For GaIn3Se3S (single layer), the biaxial strain in its plane is varied until the electron affinity equals 4.46 eV within 0.02 eV. Each run uses PBEsol in the unnamed code. For this search, runs are limited to -1.5, -0.75, 0, +0.75 and +1.5 %.

A first calculation at -0.75 % gives 4.29 eV. The result falls short of the target, and one run gives no direction. The second run, at +0.75 %, yields 4.47 eV. The result matches 4.46 eV within the tolerance. The search ends here. Interpolated between the calculated points, exactly 4.46 eV lies at about +0.667 %.